# Finding the strain along [11-20] under uniaxial stress that gives Ba2Zr2Ti3O12 (R-3) a chosen density

For Ba2Zr2Ti3O12 (R-3), the density should reach 5.213 g/cm³, within 0.005 g/cm³. The strain along [11-20] under uniaxial stress needed is found with rigid-ion Morse in LAMMPS. The choice is limited to 0, +1.5, +3 and +4.5 %, since runs are possible only there.

A first run at 0 % yields 5.226 g/cm³. The value so far is too high. Since stretching a crystal usually lowers its density, the next setting is +1.5 %, which gives 5.202 g/cm³. The target of 5.213 g/cm³ falls between the results for the adjacent settings 0 % and +1.5 %, and neither is within the tolerance. Interpolation gives about +0.8 %. Of the settings available, +1.5 % is closest, with 5.202 g/cm³.